Using VASP 6.6.1 with SCAN, we calculate the minimum direct gap of 9 crystals that contain tin, one at a time, looking for a value of 0.6 eV within 0.1 eV. Before these calculations, all structures were relaxed using r2SCAN.

The mean atomic mass needs no calculation, as it is known for all candidates. It is shown in the table below.

```
candidate,mean atomic mass (u)
SiGeSnS6 (Cc),45.8
SiGeSnSe6 (Cc),77.0
Si3SnO8 (P2/m),27.6
Cd2Ag4GeSnS8 (Pm),69.0
HfSiSn2O8 (C2/m),47.7
SiSn6O8 (F-43m),57.9
ZrHfSnO6 (P3m1),53.8
HfSn3O8 (I-42m),55.2
SiGeSnTe6 (Cc),109.4
```

Among crystals that contain tin, a higher mean atomic mass has mostly gone with a smaller minimum direct gap in earlier results. This helps us decide which candidate to try. The first candidate is HfSiSn2O8, whose minimum direct gap comes out at 3.1 eV. Since the value is too high, we try SiGeSnTe6, whose mean atomic mass is higher at 109.4 u. The result is 0.6 eV. This crystal meets the requirement, so no further candidates need to be checked.